Volume per atom of Sr3ZrTi2O9 (P-3m1) versus strain along [0001] under uniaxial stress: search for a target value

The volume per atom of Sr3ZrTi2O9 (P-3m1) should reach 12.71 Å³, within 0.02 Å³. The strain along [0001] under uniaxial stress needed for this is found by rigid-ion Morse calculations in LAMMPS. Calculations are available only at -3, -1.5, 0, +1.5 and +3 %.

We start at -3 % and obtain 12.61 Å³. The value so far is too low. Since stretching a crystal usually gives it more volume, the next setting is -1.5 %, which gives 12.70 Å³. This is within tolerance of the target, 12.71 Å³, and the search ends after two runs.